**Screening crystals of space group I4/mmm for a target mean nearest-neighbour distance**

This search covers 11 crystals of space group I4/mmm. The aim is a mean nearest-neighbour distance of 2.6705 Å, within 0.0200 Å, calculated with WC in GPAW, one crystal after another. Each candidate comes with a known mean atomic mass, as follows:

| candidate | mean atomic mass (u) |
|---|---|
| Sn3Te2Se | 115 |
| K4Br2O | 47 |
| In | 115 |
| Ge3Te2Se | 92 |
| Pb3Te2Se | 159 |
| TaNi2 | 99 |
| BaRh2As2 | 99 |
| Al2Mo | 50 |
| TaAl2Cu | 75 |
| K2Na2Br2O | 43 |
| Hf2Au | 185 |

Among crystals of space group I4/mmm, a higher mean atomic mass mostly goes with a larger mean nearest-neighbour distance, according to earlier results. The search uses this to pick candidates. The calculation for Pb3Te2Se, our first pick, gives 3.1035 Å. Since the value is too high, we try TaAl2Cu, which has a lower mean atomic mass (75 u). Result: 2.6743 Å. This crystal fits 2.6705 Å, so the search closes after two runs.